This section identifies which of 13 crystals of three elements reaches a band gap of 1.518 eV to within 0.070 eV. Each candidate is calculated in turn with PBE+D3(BJ) in CP2K 2026.2. Below, each candidate is listed with its known mean atomic mass.

| candidate | structure | mean atomic mass (u) |
|---|---|---|
| AlB2Sb3 | P-6m2 | 68.98 |
| ZnSnO3 | R-3 | 46.42 |
| InAg3O2 | R-3m | 78.40 |
| CsCdBr3 | cubic perovskite | 97.01 |
| Ga3AlN4 | P-6m2 | 36.52 |
| Al3InN4 | P3m1 | 31.47 |
| GaIn2N3 | I-4m2 | 56.90 |
| Sr3BiP | Pm-3m | 100.56 |
| Sr4BiSb | Fmm2 | 113.54 |
| MgZnO2 | P3m1 | 30.42 |
| GaIn3As4 | P-43m | 89.23 |
| Mg4SO3 | Pm-3m | 22.16 |
| LaAlS3 | I-4m2 | 52.41 |

The choice of candidates follows a trend from earlier results for crystals of three elements: a higher mean atomic mass mostly comes with a smaller band gap.

LaAlS3 is calculated first and gives a band gap of 0.182 eV. The value is too low. We therefore turn to Mg4SO3, whose mean atomic mass is lower at 22.16 u, and obtain 3.688 eV. From the last two results, a linear estimate suggests a mean atomic mass of about 40.88 u. Among the remaining crystals, Ga3AlN4 (36.52 u) is closest, and its value is 1.515 eV. This matches the target of 1.518 eV, so the search ends with this crystal.